### Finding a crystal with a set band gap among crystals that contain nitrogen

Of 10 crystals that contain nitrogen, we looked for one with a band gap of 1.25 eV to within 0.10 eV, calculating the band gap with HSE06@PBE in GPAW for one candidate at a time. The structures had been relaxed beforehand with LDA. The mean atomic mass was already known for each candidate and is listed below.

```
candidate   structure  mean atomic mass (u)
MgBe2N2         P-3m1                  14.1
GaN          wurtzite                  41.9
Mg2SiGeN4          Pc                  25.7
Ga3AlN4            Cm                  36.5
SrHfN2           R-3m                  73.5
Nb3Al3N8          P-6                  33.7
Nb3AlGa2N8         Pm                  39.8
LiNO3            R-3c                  13.8
Ge3N4            P31c                  39.1
Si3N4            P31c                  20.0
```

We relied on a trend seen earlier for crystals that contain nitrogen, where those with a higher mean atomic mass mostly had a smaller band gap.

The band gap of Mg2SiGeN4, the first candidate, was 4.98 eV. Since the result was too high, we chose SrHfN2, with a higher mean atomic mass of 73.5 u. It gave 1.22 eV. That matched the target of 1.25 eV, so the search stopped after two runs.